At which biaxial strain in the (0001) plane does the mean nearest-neighbour distance of SiC (P6_3mc) reach 1.875 Å, within 0.003 Å? Calculations with PBE in VASP answer this. The runs are limited to -3, -1.5, 0, +1.5 and +3 %.

The search begins with a run at 0 %, which gives 1.894 Å. The current value is too high. The next setting follows from physics, because stretching a crystal usually moves its atoms apart. We choose −3 %. It yields 1.852 Å.

A straight line through the two latest points suggests −1.4 %. Running at −1.5 %, as close as the settings allow, gives 1.873 Å. This is close enough to the target of 1.875 Å. The search is complete.

The table gives each run in the sequence in which it was done.

| strain (%) | mean nearest-neighbour distance (Å) |
|---|---|
| 0 | 1.894 |
| −3 | 1.852 |
| −1.5 | 1.873 |